This report tracks a search: we vary the strain along [100] under uniaxial stress for Ba3ZrTi2O9 (Cmmm) until its volume per atom reaches 13.67 Å³ within 0.02 Å³, calculating with rigid-ion Morse in LAMMPS. We restrict the search to -3, -1.5, 0, +1.5 and +3 %, since the setup allows runs at these settings only.

The first result is 13.57 Å³, at +1.5 %. The current value is too low, and stretching a crystal usually gives it more volume. The next run therefore uses +3 % and returns 13.68 Å³.

The value is close enough to 13.67 Å³, so no further runs follow. An interpolation between the runs puts the exact value of 13.67 Å³ at about +2.86 %.